Locating the biaxial strain in the (10-10) plane that yields a desired strain normal to the plane for Bi4P2Te5Se (P3m1)

For Bi4P2Te5Se (P3m1), we vary the biaxial strain in the (10-10) plane until the strain normal to the plane matches 1.0 % to within 0.2 %, calculated with PBEsol in VASP. No setting other than -2, -1, +1 and +2 % can be sampled.

We start at −1 % and obtain 0.7 %.

The value obtained so far is too low. It is known that a crystal that is stretched in a plane usually gets thinner across it, so the search moves to −2 % and obtains 1.6 %. Between the neighbouring settings −2 % and −1 %, the results enclose the target of 1.0 % without either falling inside the tolerance. The best available value is 0.7 %, obtained with −1 %. Interpolating linearly, the target would be reached at about −1.3 %.